Here I try to find, out of 8 crystals with the half-Heusler structure, one whose maximum zone-centre phonon frequency without LO shift is 248.25 cm⁻¹ within 2.00 cm⁻¹. Each candidate is calculated separately with WC in GPAW. I list below the bulk modulus of each candidate, as known from earlier calculations.

| candidate | bulk modulus (GPa) |
|---|---|
| HfNiGe | 158 |
| ZrCoAs | 167 |
| TaPtSi | 198 |
| HfInAu | 128 |
| ZrCoP | 182 |
| ScPdAs | 120 |
| ScPdP | 130 |
| TiInAu | 120 |

For crystals with the half-Heusler structure, a higher bulk modulus has mostly gone with a higher maximum zone-centre phonon frequency without LO shift in earlier results, and this guided my choice.

My first calculation is for HfInAu and gives 163.29 cm⁻¹.

Too low, so next comes ZrCoP with a higher bulk modulus of 182 GPa, giving 301.51 cm⁻¹.

A linear estimate gives a bulk modulus of about 161 GPa. The nearest remaining candidate is HfNiGe with 158 GPa, and its result is 248.75 cm⁻¹.

This crystal meets the target of 248.25 cm⁻¹, which ends the search.